**Finding the share of Hf replaced by Zr that gives Hf4CN3 (R-3m) the wanted lattice parameter b**

Which share of Hf replaced by Zr gives Hf4CN3 (R-3m) a lattice parameter b of 3.2285 Å, within 0.0020 Å? Calculations with PBEsol in VASP settle this. Only 0, 37.5, 62.5, 87.5 and 100 % are available as settings for the runs.

At 0 %, the first calculation yields 3.2010 Å. We begin at the edge of the range and get a value that is too low. This leaves one direction open, so we continue with 62.5 % and obtain 3.2290 Å. With this result inside the tolerance, the search is complete.